This search covers 8 crystals of space group Cmc2_1 that contain oxygen. It looks for a mean nearest-neighbour distance of 1.97 Å, within 0.01 Å. Each run is a WC calculation in SIESTA for a single candidate.

For each candidate, the mean atomic mass is already known. It is given below.

| candidate | mean atomic mass (u) |
|---|---|
| LaTaO4 | 64 |
| Ge3N2O3 | 37 |
| Na2SiO3 | 20 |
| Nb3N2O3 | 44 |
| Sc2HfO5 | 44 |
| Ti3N2O3 | 27 |
| Hf3N2O3 | 76 |
| Zr3N2O3 | 44 |

Among crystals of space group Cmc2_1 that contain oxygen, a higher mean atomic mass mostly goes with a larger mean nearest-neighbour distance. Earlier results show this. The search uses it as a guide. First, Ti3N2O3 is tried. Its mean nearest-neighbour distance is 1.92 Å. The result falls short. The search moves to a higher mean atomic mass. The candidate is Ge3N2O3, at 37 u. The result is 1.89 Å. The rule of thumb fails for Ge3N2O3. Its result lies further from the target. Other factors besides the mean atomic mass matter. Since the value is too low, Nb3N2O3 follows. Its mean atomic mass of 44 u is higher. The calculation gives 1.97 Å. This crystal matches the target of 1.97 Å. The search is complete after three runs.